Using GPAW at the PBE+D3(BJ) level, we search for the biaxial strain in the (0001) plane that brings the mean nearest-neighbour distance of Ga2TeSe (P-3m1) to 2.5127 Å within 0.0010 Å. Runs are available at -2, -1, 0, +1 and +2 % and at no intermediate values.

The first run, at -2 %, gives 2.5041 Å. The value so far is too low. Since stretching a crystal usually moves its atoms apart, the next run uses -1 % and gives 2.5103 Å. The last step went the right way but not far enough, so 0 % is next. It gives 2.5166 Å. Since neither -1 % nor 0 % gives a result within the tolerance, no setting is found, even though these neighbours bracket the target of 2.5127 Å. The closest is -1 %, at 2.5103 Å. By linear interpolation, the target corresponds to about -0.6 %.